## Which of the films with (001) faces has the ionisation energy I was after

To find which of 13 films with (001) faces reaches an ionisation energy of 6.67 eV (within 0.10 eV), I ran PBEsol in VASP on one candidate after another. The crystal structures come from a prior PBE relaxation.

For each candidate, the band gap is known from earlier calculations and is shown below.

```
candidate,crystal structure,film,band gap (eV)
Si3Ge(001),Cmcm,"7.8 Å, H-capped",1.139
TiCu4S4(001),I-42m,21.4 Å,0.940
ZrTiO4(001),P2_1,10.3 Å,2.634
YNbO4(001),P2/c,10.6 Å,3.488
GeSnO4(001),P2_1/c,10.3 Å,1.028
SiGeO4(001),P2_1/c,4.7 Å,3.960
NaBiO2(001),C2/c,4.8 Å,2.329
PbS(001),rock salt,6.0 Å,1.562
NaMgAs(001),P4/nmm,21.6 Å,0.944
Si(001),Cmcm,"12.8 Å, H-capped",0.479
PdTe2(001),Pa-3,6.8 Å,0.172
ScNbO4(001),I4_1/a,5.3 Å,3.698
ScAl2InO6(001),P2_1/c,10.3 Å,1.702
```

In earlier results for films with (001) faces, the ones with a larger band gap mostly had a higher ionisation energy, which is what I used here.

For SiGeO4(001), my first candidate, the ionisation energy is 8.29 eV. With the value too high, the next candidate is ZrTiO4(001), with a smaller band gap (2.634 eV). It yields 4.35 eV. Linearly, the last two results point to a band gap of about 3.415 eV. The nearest remaining crystal is YNbO4(001) with 3.488 eV. It comes out at 7.24 eV. So the search ends without a result this time. Given what I've computed and the rule I followed, a band gap between 2.634 eV and 3.488 eV is what I'd need, but there's no untried candidate left in that range. The value that came closest was that of YNbO4(001), 7.24 eV, and that was after three runs.